Sought here is a crystal among 13 crystals that contain arsenic with a minimum direct gap of 0.356 eV, within 0.060 eV. Values come from r2SCAN in VASP, one candidate at a time. Prior to these calculations, PBE was used to relax the structures.

Listed below: the known mean atomic mass of all candidates.

| candidate | mean atomic mass (u) |
|---|---|
| Li2CeAs2 (P-3m1) | 60.8 |
| SrMn2As2 (P-3m1) | 69.5 |
| Ta2NbAsO10 (Pm) | 49.3 |
| LaAsS3 (P2_1/m) | 62.0 |
| In2AsP (P-4m2) | 83.9 |
| Al2GaSb2As (P3m1) | 73.7 |
| Bi2AsPO8 (C2) | 54.3 |
| AlGa4AsN6 (P3m1) | 38.7 |
| Au2AsPO8 (C2) | 52.3 |
| Al4AsP3 (Amm2) | 34.5 |
| Mg2AsF (R3m) | 35.6 |
| AlIn3As4 (P-43m) | 83.9 |
| In6AsP5 (R3) | 76.6 |

Guiding the choice is a trend from earlier results for crystals that contain arsenic: those with a higher mean atomic mass mostly have a smaller minimum direct gap.

The first candidate is Li2CeAs2, and its minimum direct gap comes out as 0.780 eV. Since the result exceeds the target, SrMn2As2 follows, with a higher mean atomic mass of 69.5 u, and yields 1.252 eV. This time the rule fails: SrMn2As2 moves away from the target, so more than mean atomic mass is at play. The search proceeds. With the value too high, In2AsP is tried next for its higher mean atomic mass of 83.9 u. Result: 0.329 eV. With a result matching 0.356 eV, this crystal is the one looked for. It took three runs.